# Finding the pressure that gives WC3O8 (C2) a target density

We look for the pressure at which WC3O8 (C2) has a density of 5.3 g/cm³, within 0.1 g/cm³, and run MACE-MPA-0 calculations in MACE 0.3.16 to find it. For this question, the data set offers runs at 0, 4, 8 and 16 GPa and nowhere else.

The search begins at 0 GPa, which gives 5.0 g/cm³. The value so far is too low. Since pressure raises the density, the search moves to 8 GPa, which gives 5.3 g/cm³. This value falls within the tolerance of the target, so the search ends here after two runs.